This section describes a search for the pressure that brings the change in volume per atom of Ti4Ni4Si3Ge (Pm) to -7.968 %, within 0.300 %. All runs use MACE-MPA-0 in MACE 0.3.16. Runs can be carried out at 4, 8, 12 and 16 GPa only.

A first calculation is carried out at 12 GPa. It gives -6.310 %.

The result lies above the target. To establish which way the value moves, a further run is made at 16 GPa. It yields -7.973 %.

The deviation from -7.968 % is within the tolerance. The search is therefore complete after two runs.

The setting at which the value would equal -7.968 % exactly is, by interpolation, about 15.99 GPa.